Which of 13 crystals of three elements has a shear modulus of 170.97 GPa, within 6.00 GPa? The shear modulus is calculated with GFN1-xTB in tblite 0.8.0, one candidate at a time. Earlier calculations give the following values of volume per atom for the candidates:

| candidate | structure | volume per atom (Å³) |
|---|---|---|
| Si14GeSn | P-42m | 22.6 |
| Ga8SbP7 | Cm | 23.2 |
| B2PN | P-4m2 | 8.9 |
| Si6GePb | P3m1 | 24.4 |
| Al4As3N | Pmm2 | 18.6 |
| Si3SnC4 | Amm2 | 11.7 |
| Al4As3P | P-4m2 | 21.6 |
| TaSi5C6 | Pm | 11.7 |
| B2PN | Ima2 | 8.9 |
| B3P2N | Imm2 | 9.7 |
| Al5AsP4 | R3m | 21.5 |
| Si4Ge3Sn5 | P3m1 | 27.1 |
| Al7As5P2 | R3m | 21.5 |

For crystals of three elements, earlier results link a larger volume per atom mostly to a lower shear modulus. The search uses this to choose candidates.

B2PN (P-4m2) comes first and gives 190.82 GPa. This is too high, so a crystal with a larger volume per atom comes next: TaSi5C6, with 11.7 Å³. It gives 99.61 GPa. A straight line through the last two results puts the target at a volume per atom of about 9.5 Å³. Of those left, B3P2N comes nearest (9.7 Å³) and gives 169.27 GPa. The result is within the tolerance, and this crystal is the one sought.